## ZnCu2SiTe4 (I-42m): biaxial strain in the (001) plane required for a target band gap

For ZnCu2SiTe4 (I-42m), the aim is a band gap of 0.326 eV, within 0.006 eV, by adjusting the biaxial strain in the (001) plane. Each run is calculated with OFR2 in VASP. The calculations start from structures relaxed earlier with HSE06. Calculations are available only at 0, +0.8, +1.6 and +2.4 %.

A first calculation at 0 % gives 0.406 eV. The first run, at the extreme end of the available settings, gives a value above the target, so only the settings on one side remain. The next is +0.8 %, which gives 0.361 eV. A straight line through the last two runs reaches the target at about +1.42 %. The nearest available setting, +1.6 %, gives 0.327 eV. This lies within the tolerance, and the search ends after three runs.